# Tuning the mean nearest-neighbour distance of MgTlH3 (cubic perovskite) by biaxial strain in the (110) plane

The mean nearest-neighbour distance of MgTlH3 (cubic perovskite) should reach 2.2145 Å within 0.0009 Å. The biaxial strain in the (110) plane is varied to find the point. Method: PBE, program: CP2K. The choice is limited to 0, +1, +2 and +3 %. Runs at other settings are not possible.

Starting point: 0 %. Result: 2.2031 Å. The result is too low. From physics, stretching a crystal usually moves its atoms apart. That points to +1 % as the next setting. +1 % gives 2.2086 Å.

The last two points on a straight line give about +2.1 % for the target. The run goes to +2 %, the nearest option, and gives 2.2144 Å. This is close enough. The search is complete after three runs.

Each run from the steps above is listed here. The order is the order of the runs.

| strain (%) | mean nearest-neighbour distance (Å) |
|---|---|
| 0 | 2.2031 |
| 1 | 2.2086 |
| 2 | 2.2144 |